## Lattice parameter c of Zr3WMo2N6 (P3m1) against pressure, aiming for a target value

This search looks for the pressure giving Zr3WMo2N6 (P3m1) a lattice parameter c of 17.20 Å, with a tolerance of 0.01 Å. Each run is an r2SCAN calculation in VASP. Only 0, 5, 10, 15 and 20 GPa are on offer as run settings.

First run at 0 GPa: 17.25 Å. Because pressure usually shortens the lattice parameters, and the current value is too high, 10 GPa is the setting to try next. It gives 17.14 Å. On a straight line through the last two results, the target would lie at about 4.5 GPa. The nearest setting to hand is 5 GPa. It gives 17.20 Å. Inside the tolerance, so no further runs are needed. Three runs in all.